# A search among crystals of space group P-43m that contain phosphorus for a given longitudinal speed of sound

This search looks among 9 crystals of space group P-43m that contain phosphorus for one with a longitudinal speed of sound of 6.436 km/s, within 0.090 km/s. Candidates are calculated one by one with SevenNet-0 in SevenNet 0.13.0. The table below gives the mean atomic mass of each candidate, which is already known.

```
candidate  mean atomic mass (u)
Al4AsP3                      34
Ga4PN3                       44
Ga4As3P                      67
Ga4Sb3P                      84
GaIn3P4                      67
GaB3P4                       28
Ga3BP4                       43
AlIn3P4                      62
Al3InP4                      40
```

Earlier results for crystals of space group P-43m that contain phosphorus show a trend. Those with a higher mean atomic mass mostly have a lower longitudinal speed of sound. We use this to guide the choice. We start with Ga3BP4, which gives 5.803 km/s. Since the value is too low, we move to a lower mean atomic mass. The candidate is Al4AsP3 (34 u), which gives 7.016 km/s. By a linear estimate, the target needs a mean atomic mass of about 38 u. Among the remaining crystals, Al3InP4 is closest at 40 u. Its result is 6.447 km/s. This crystal meets the target. The search took three runs.